Search for the strain along [0001] under uniaxial stress that brings the band gap of K2SeO (P6_3mc) to 0.751 eV, within 0.005 eV, using LDA calculations in ABINIT. Possible settings for the runs: -1.6, -0.8, 0, +0.8 and +1.6 % only.

First run at 0 %: 0.760 eV.

Result above target, direction not yet known. A further run at +0.8 % gives 0.735 eV. Search ended without a match. The target (0.751 eV) falls between the results for 0 % and +0.8 %, which are adjacent settings, yet both are outside tolerance. 0 % comes nearest with 0.760 eV. Linear interpolation puts the target at roughly +0.29 %.